Setting the strain along [1-100] under uniaxial stress to obtain a given volume per atom for CrCdTeS (P3m1)

We ask at which strain along [1-100] under uniaxial stress the volume per atom of CrCdTeS (P3m1) reaches 22.34 Å³ within 0.01 Å³, and answer this with PET-OMat-S calculations in UPET 0.3.1. We compute this quantity only at -0.5, 0, +0.5 and +1 %.

The first run, at 0 %, gives 22.27 Å³.

So far the value is too low. The known trend that stretching a crystal usually gives it more volume points toward +0.5 %, and the run there produces 22.30 Å³.

A straight line through the last two runs reaches the target at about +1.17 %. The nearest available setting, +1 %, gives 22.34 Å³.

With this value inside the tolerance around the target of 22.34 Å³, the search concludes.